At what strain along [010] under uniaxial stress does the Fermi velocity of NiSi (Pmmn) reach 5.803 ×10⁵ m/s, to within 0.002 ×10⁵ m/s? We answer this with calculations using PBE in CP2K. The crystal structures had been relaxed with PBEsol before these calculations were carried out. The runs are restricted to 0, +0.5, +1 and +1.5 %, and no other settings can be used.

At 0 %, the first calculation gives 5.808 ×10⁵ m/s. At the extreme setting the value is too high. With no setting further out to try, the search has to continue on the opposite side, and +1 % is the next candidate. Its result is 5.760 ×10⁵ m/s. The results at 0 % and +1 % bracket the target. A run at +0.5 %, in between, gives 5.796 ×10⁵ m/s. Neither 0 % nor +0.5 % gives a result within the tolerance, even though the target of 5.803 ×10⁵ m/s lies between them and they are adjacent settings. The closest result is that of 0 %, namely 5.808 ×10⁵ m/s, and a linear estimate places the target at about +0.21 %.